Calculations with PBEsol in the unnamed plane-wave code are used to find, among 13 selenium-doped crystals, one whose substitution energy equals 5.28 eV within 0.20 eV. One candidate is calculated at a time.

For reference, the distances to the site's neighbours of the candidates, taken from earlier calculations, are as follows.

```
candidate   crystal structure                      defect  mean distance to neighbours (Å)
Mg3BN3               P6_3/mmc  Se-doped, cell of 56 atoms                           2.4348
Ge3N4                  P6_3/m  Se-doped, cell of 42 atoms                           1.9878
Al5In3P8                   Cm  Se-doped, cell of 32 atoms                           2.5783
BaRuO3                   R-3m  Se-doped, cell of 30 atoms                           2.3803
SnPbTe2                  R-3m  Se-doped, cell of 28 atoms                           3.0696
CdHgTeS                   R3m  Se-doped, cell of 28 atoms                           2.6335
Cu2HgSiTe4              I-42m  Se-doped, cell of 32 atoms                           2.4798
ZnCN2                   I-42d  Se-doped, cell of 32 atoms                           1.9098
Zr2CN                    R-3m  Se-doped, cell of 28 atoms                           2.5294
Ag2GeS3                Cmc2_1  Se-doped, cell of 48 atoms                           2.3169
MgCN2                    R-3m  Se-doped, cell of 64 atoms                           1.7245
NbSnS2               P6_3/mmc  Se-doped, cell of 32 atoms                           2.5616
Sr3Ti2O7               I4/mmm  Se-doped, cell of 48 atoms                           2.4027
```

Earlier results for selenium-doped crystals show that those with a larger distance to the site's neighbours mostly have a lower substitution energy. This guides the choice of the next candidate. The first candidate is Se-doped Al5In3P8, with a substitution energy of 0.49 eV. This result is too low. A crystal with a smaller distance to the site's neighbours is therefore next. This is Se-doped ZnCN2, with a distance to the site's neighbours of 1.9098 Å. It gives 2.62 eV. Too low, so the search moves to a smaller distance to the site's neighbours. Se-doped MgCN2, with 1.7245 Å, gives 5.16 eV. The search therefore ends with this crystal, having required three runs in total.